The aim was to find, among 11 crystals that contain tin, a crystal whose effective electron mass equals 0.735 mₑ to within 0.020 mₑ. Each candidate was calculated in turn using PBEsol in VASP.

Prior calculations have established the band gap of all the candidates, and we summarise them as follows.

```
candidate     structure  band gap (eV)
HfGeSn2O8          Pmmm          1.230
Si3SnO8            Imm2          3.290
SnSiO4            P-3m1          1.821
Cs2SnPbI4Br2       Pmmm          0.492
Cd5SnSeS5            Cm          1.197
WSiSn2O8            R3m          1.703
Ba3HfSn2O9       P4/mmm          1.579
SnSiO4             Ima2          2.483
La2ZnSnO6        P4/mmm          0.946
CsSnIBrCl          Pmm2          0.533
La2SnPbO6           R-3          2.345
```

In previous work on crystals that contain tin, crystals with a larger band gap were found for the most part to have a larger effective electron mass. This observation informed the order in which candidates were examined.

1. The first candidate, Cs2SnPbI4Br2, gave an effective electron mass of 0.116 mₑ.
2. To raise the value, a candidate with a larger band gap was selected. SnSiO4 (Ima2), with 2.483 eV, gave 0.734 mₑ.

This crystal thus satisfies the target of 0.735 mₑ and concludes the search.